The question here is which of 11 single layers has a work function of 4.96 eV, within 0.03 eV. We calculate the work function one candidate at a time with PBE in SIESTA.

The table below lists the mean nearest-neighbour distance for each candidate, taken from earlier calculations.

```
candidate   mean nearest-neighbour distance (Å)
Ni2CuI6                                    2.76
ZrTiTe2Se2                                 2.70
VSnSe3S                                    2.50
GaSb                                       2.81
Hf3SnSe8                                   2.71
Ta2NiS5                                    2.36
VTe2                                       2.75
CoPd5Br2                                   2.70
ZrTiSe4                                    2.62
RuBr3                                      2.53
TiWTe4                                     2.78
```

Earlier results for single layers show that those with a larger mean nearest-neighbour distance mostly have a smaller work function, and we use this to guide the choice.

First up is Ni2CuI6, with a work function of 5.42 eV. The result exceeds the target, so a larger mean nearest-neighbour distance is needed. GaSb has 2.81 Å and gives 4.43 eV. Linearly, the last two results point to a mean nearest-neighbour distance near 2.78 Å. The closest candidate still open is TiWTe4 at 2.78 Å, which gives 4.95 eV. This is the one, so we stop the search here.